This section describes a search among 10 films with (001) faces that contain tantalum for a density of states near the Fermi level of 0.854 states/eV per atom, with a tolerance of 0.030 states/eV per atom. Calculations are performed with PBE in VASP, one candidate at a time.

Below, each candidate is listed with its mean nearest-neighbour distance from earlier calculations.

```
candidate	crystal structure	film	mean nearest-neighbour distance (Å)
Hf2TaC3(001)	I4/mmm	13.7 Å	2.220
Ta2NbSi6(001)	C222	6.6 Å	2.614
Ta2VC3(001)	–	14 Å, Ta at the surface	2.138
TaNbW2(001)	C2/c	4.6 Å	2.608
Ta(001)	bcc	10.0 Å	2.796
TaC(001)	–	13 Å, Ta at the surface	2.184
Ta2Nb3C5(001)	–	11 Å, Ta at the surface	2.178
Ta4N5(001)	I4/m	8.6 Å	2.072
TiTa2C3(001)	Immm	14.1 Å	2.175
Ta2Mo(001)	Fmmm	13.6 Å	2.703
```

Earlier results for films with (001) faces that contain tantalum show that those with a larger mean nearest-neighbour distance mostly have a higher density of states near the Fermi level. This is used to guide the choice of candidates. For Ta2VC3(001), the first candidate, the calculated density of states near the Fermi level is 0.588 states/eV per atom. A larger mean nearest-neighbour distance is sought in the next candidate because the last result lies below the target. This leads to Hf2TaC3(001), with 2.220 Å, which gives 0.185 states/eV per atom. Contrary to expectation, Hf2TaC3(001) gives a value further from the target. This indicates that the mean nearest-neighbour distance is not all that counts, and further candidates are considered. A larger mean nearest-neighbour distance is sought in the next candidate because the last result lies below the target. This leads to Ta2Mo(001), with 2.703 Å, which gives 0.984 states/eV per atom. Drawing a straight line through the last two points, the target should sit near a mean nearest-neighbour distance of 2.624 Å. Ta2NbSi6(001) is nearest among those left, with 2.614 Å, and comes out at 0.868 states/eV per atom. The target is thereby met within the tolerance, and this crystal is taken as the one looked for.